**Finding a crystal among crystals that contain titanium that has the wanted maximum zone-centre phonon frequency without LO shift**

This entry follows a search through 12 crystals that contain titanium for a maximum zone-centre phonon frequency without LO shift of 366 cm⁻¹, within 20 cm⁻¹. Each candidate is calculated in turn with MACE-MPA-0+D3(BJ), using MACE.

Earlier calculations give the volume per atom of each candidate, listed below.

```
candidate   structure  volume per atom (Å³)
Ti2BrN2Cl        Pmm2                  17.3
KBaTiNbO6       F-43m                  13.0
BaCaTi2O6        P4mm                  12.4
TiSnSeS3         P3m1                  21.6
KScTi2O6       P4/mmm                  11.3
Mg4ZrTiO8        C2/m                  11.4
ZrTi2S6         P-3m1                  20.1
MgTiO3           C2/m                  10.6
Ba3HfTi2O9       Amm2                  13.7
SrTi2PbO6       Fm-3m                  12.2
HfTiAl4O10       Amm2                  10.7
Mg2TiGeO6          R3                  10.1
```

In earlier results for crystals that contain titanium, the ones with a larger volume per atom have mostly had a lower maximum zone-centre phonon frequency without LO shift. We use this to pick the next candidate.

The search begins with Mg2TiGeO6, at 701 cm⁻¹. Too high. We move to a larger volume per atom and try Ti2BrN2Cl (17.3 Å³), which gives 588 cm⁻¹. That is too high, so next comes a crystal with a larger volume per atom: TiSnSeS3, at 21.6 Å³. It gives 354 cm⁻¹. That fits, so the search stops with this crystal.